The aim was a birefringence of 0.015 for Zn3BeTe4 (P-43m), to within 0.002, by adjusting the biaxial strain in the (111) plane. The calculations used PBEsol in the unnamed code. Please keep in mind that only -0.75, 0, +0.75 and +1.5 % can be computed. Intermediate settings are not accessible.

At 0 %, the calculation gives 0.000. The value is below the target. Since one point does not indicate the direction, I tried +0.75 % next, which gave -0.015.

Linearly, the target would be reached at about -0.75 %. The nearest setting available is -0.75 %, and it yields 0.016. This meets the target within the tolerance. The search is complete after three runs.

For reference, the table below lists all runs described above, in the order in which they were made.

| strain (%) | birefringence, extraordinary less ordinary index |
|---|---|
| 0 | 0.000 |
| 0.75 | -0.015 |
| -0.75 | 0.016 |